The aim is to find, among 10 crystals of four elements, one with an effective electron mass of 1.6 mₑ, within 0.1 mₑ. Candidates are calculated one at a time with mBJ in VASP. Before these calculations, all structures were relaxed with PBEsol. Earlier calculations give the band gap for each candidate, as listed below.

| candidate | band gap (eV) |
|---|---|
| Mg2ZnCdTe4 (P-4m2) | 2.567 |
| TiZn2GeO6 (R3) | 3.332 |
| Ag2H2SeO (Pm) | 1.008 |
| Cd2HgTe2Se (P3m1) | 0.758 |
| Al2GaSb2P (P3m1) | 0.799 |
| CaZn2SeS2 (P3m1) | 3.281 |
| ScInCu2O4 (P-3m1) | 1.028 |
| Y4Hf3TiO14 (R-3m) | 4.189 |
| SiGePb2O8 (Cmm2) | 0.823 |
| ZrHgCO (P3m1) | 1.411 |

In earlier results for crystals of four elements, crystals with a larger band gap mostly show a larger effective electron mass, and the candidates are chosen accordingly. Starting with ZrHgCO, the effective electron mass comes out as 0.5 mₑ. TiZn2GeO6 follows, as its band gap of 3.332 eV is larger and the last result was too low. The result is 1.7 mₑ. With the target of 1.6 mₑ met within the tolerance, this crystal is the one that was looked for.